# Finding the biaxial strain in the (100) plane that gives CsPbBr2Cl (P4/mmm) the right band gap

To settle which biaxial strain in the (100) plane yields a band gap of 1.81 eV for CsPbBr2Cl (P4/mmm), within 0.01 eV, a series of r2SCAN calculations was run in GPAW. Because runs can only be performed at -1.6, -0.8, 0, +0.8 and +1.6 %, the question comes down to choosing among these settings.

A first calculation at 0 % yields 2.03 eV. That is too high, but a single run does not reveal which way to go, so a second run follows at -1.6 %. It gives 1.81 eV. That is within the tolerance, so the search ends there, after two runs.